The target was a work function of 3.37 eV, with a tolerance of 0.06 eV, and the candidates were 11 films with (110) faces that contain silver. Each run used PBE in VASP and covered a single candidate. Each candidate's mean nearest-neighbour distance had been calculated earlier. The values were as follows.

| candidate | crystal structure | film | mean nearest-neighbour distance (Å) |
|---|---|---|---|
| LiMg2Ag(110) | Heusler | 9.4 Å | 2.841 |
| AgAu(110) | P4/mmm | 4.1 Å | 2.870 |
| LiAg(110) | CsCl type | 13.5 Å | 2.724 |
| NiCuAgSn(110) | F-43m | 4.4 Å | 2.618 |
| InAgAu2Sn2(110) | – | 9 Å, Ag at the surface | 2.809 |
| NaYInAg(110) | – | 8 Å, In at the surface | 3.115 |
| Al3NiAg2(110) | P4/mmm | 8.4 Å | 2.630 |
| Mg4CdAg5(110) | P4/mmm | 4.8 Å | 2.840 |
| AgSe(110) | zinc blende | 4.2 Å | 2.487 |
| SrAg2(110) | – | 8 Å, Ag at the surface | 2.959 |
| MgAg2(110) | C2/m | 8.9 Å | 2.832 |

For films with (110) faces that contain silver, earlier results indicated that a larger mean nearest-neighbour distance mostly went with a smaller work function. We used this to choose among the candidates.

For the first candidate, NiCuAgSn(110), the calculation gave 4.20 eV. The last value exceeded the target, so InAgAu2Sn2(110), with its larger mean nearest-neighbour distance of 2.809 Å, was calculated next, giving 4.52 eV. The result for InAgAu2Sn2(110) moved away from the target, against the rule of thumb, so mean nearest-neighbour distance was not all that counted. The search went on. Being too high, the result led to the choice of NaYInAg(110), a crystal with a larger mean nearest-neighbour distance of 3.115 Å, which yielded 3.37 eV. This crystal met the target within the tolerance, and the search ended after three runs.